Finding the biaxial strain in the (001) plane at which TiNbN2 (P4/mmm) reaches a target volume per atom

This search varies the biaxial strain in the (001) plane for TiNbN2 (P4/mmm) until its volume per atom comes within 0.03 Å³ of 10.05 Å³. Each run uses PET-MAD-S 1.6 in UPET. Runs are possible only at -1.6, -0.8, 0, +0.8 and +1.6 %.

We start at 0 % and get 10.19 Å³. The current result is too high. It is known that stretching a crystal usually gives it more volume. This points to -0.8 %, which gives 10.06 Å³. At -0.8 %, with 10.06 Å³, the target of 10.05 Å³ is met. The search takes two runs.